# Finding the biaxial strain in the (001) plane that gives Ti2N (I4_1/amd) a set density

At which biaxial strain in the (001) plane does the density of Ti2N (I4_1/amd) come to 4.657 g/cm³? We accept results within 0.008 g/cm³. The calculations use PET-OMat-S in UPET. The runs are limited to -0.75, 0, +0.75 and +1.5 %.

The first run is at 0 %. It gives 4.754 g/cm³.

The result was too high, so the setting had to change. From physics, stretching a crystal usually lowers its density. This points to +0.75 %, which gave 4.703 g/cm³.

The last two runs give a linear estimate of about +1.43 %. The nearest available setting is +1.5 %. It gives 4.653 g/cm³.

The run at +1.5 % gives 4.653 g/cm³. This meets the target of 4.657 g/cm³. It took three runs in total.